The question considered here is at which share of Zn replaced by Mg the density of Zn2Ag (P6_3/mmc) reaches 5.89 g/cm³, to within 0.20 g/cm³. It is answered by calculations with PBEsol in the unnamed plane-wave code. Only the settings 0, 25, 50, 75 and 100 % are accessible to calculation.

A first calculation at 100 % yields 4.32 g/cm³.

A value that is too low at the extreme setting used first confines the search to one side. Accordingly, the next run is made at 75 % and gives 5.26 g/cm³.

A linear estimate from the last two results places the target near 58 %. The run is therefore made at 50 %, the closest setting available, and yields 6.28 g/cm³.

Although the target of 5.89 g/cm³ is enclosed by the results for 50 % and 75 %, two neighbouring settings, both miss the tolerance. The best available setting is therefore 50 %, with 6.28 g/cm³. By linear interpolation, the target would be reached at about 60 %.